# Finding the strain along [0001] under uniaxial stress at which CaHClO (P6_3mc) attains a target mean nearest-neighbour distance

The question here is at which strain along [0001] under uniaxial stress the mean nearest-neighbour distance of CaHClO (P6_3mc) reaches 1.769 Å, within 0.001 Å. I answered it with PET-OMat-S calculations in UPET. I could run the calculations only at the following settings: 0, +0.8, +1.6 and +2.4 %.

The first run, at +1.6 %, gave 1.766 Å. The last result was too low, and because stretching a crystal usually moves its atoms apart, the following run used +2.4 %. It returned 1.770 Å. The result meets the target of 1.769 Å within the tolerance, which ended the search after two runs. Between the runs, the value of 1.769 Å would be met exactly at roughly +2.200 %.